The task is to find, among 9 crystals of space group R-3m, one with a density of 5.66 g/cm³, to within 0.30 g/cm³. Each candidate needs its own PBEsol calculation in the unnamed code.

For each candidate you already know the mean atomic mass, as listed here.

\begin{tabular}{lr}
\hline
candidate & mean atomic mass (u) \\
\hline
KTlS2 & 76.90 \\
Ca & 40.08 \\
I & 126.90 \\
Mg5Cd3O8 & 36.67 \\
Cr & 52.00 \\
WSe2 & 113.93 \\
Sn2Rh3S2 & 87.18 \\
Mg & 24.30 \\
Hf3N4 & 84.50 \\
\hline
\end{tabular}

Past results for crystals of space group R-3m guide the search. In these crystals a higher mean atomic mass mostly means a higher density.

The first candidate is Sn2Rh3S2, and its density comes out as 8.35 g/cm³.

Too high, so you choose Cr, whose mean atomic mass is lower at 52.00 u. The calculation gives 6.51 g/cm³.

Joining the last two results by a straight line, you expect the target at a mean atomic mass of about 35.75 u. You pick Mg5Cd3O8, at 36.67 u, and get 5.65 g/cm³.

The value is close enough to 5.66 g/cm³, so this crystal is the answer.